# Setting the longitudinal speed of sound of In2O3 (R-3c) by varying the share of In replaced by Al

The aim is a longitudinal speed of sound of 7.054 km/s for In2O3 (R-3c), within 0.200 km/s. The share of In replaced by Al required is searched for with PBE in VASP. No settings other than 0, 25, 50, 75 and 100 % were considered in the runs.

The search is started at 0 %, which gives 5.753 km/s.

Since the value at the extreme setting was already too low, the search is limited to the settings on one side. 50 % is tried next and gives 7.007 km/s. This is within the tolerance, and the search is ended.